At which strain along the line at right angles to a shortest lattice vector under uniaxial stress does the band gap of W2Se3S (single layer) come to 1.475 eV, within 0.008 eV? This question is answered here with PW91 calculations in GPAW 26.7.0. All calculations were done on structures that had previously been relaxed with r2SCAN. Only the settings 0, +1, +2 and +3 % were available for the runs.

A first run was made at +1 % and gave 1.529 eV.
Because the value is too high and the direction is not yet known, the next run was made at +2 %, and it gives 1.480 eV.
Since this result lies within the tolerance, the search was complete after two runs.